I want to find which of the 10 crystals that contain magnesium reaches a band gap of 1.96 eV, within 0.10 eV. To answer this I calculate one candidate at a time with B3LYP in VASP. Structural relaxation was done separately, with PBEsol, before the calculations reported here.

The mean atomic mass is already known for every candidate and is listed below.

| candidate | structure | mean atomic mass (u) |
|---|---|---|
| MgV2O6 | C2/m | 25 |
| Mg2SnO4 | I-42d | 33 |
| MgO | wurtzite | 20 |
| MgTe | wurtzite | 76 |
| Mg2GeO4 | I-42d | 26 |
| LiMgN | half-Heusler | 15 |
| Mg2ZrSnO6 | Fm-3m | 35 |
| MgScSe2I | P2/m | 71 |
| Mg2SiO4 | I-42d | 20 |
| Mg3As2 | P-3m1 | 45 |

Earlier results for crystals that contain magnesium show that those with a higher mean atomic mass mostly have a smaller band gap. This relation guides the choice among the candidates. The first candidate is Mg2ZrSnO6, with a band gap of 2.69 eV. The value lies above the target, which points to a higher mean atomic mass. The next candidate is Mg3As2, with 45 u, and it yields 2.02 eV. The result meets the target value 1.96 eV, so this is the crystal I was looking for.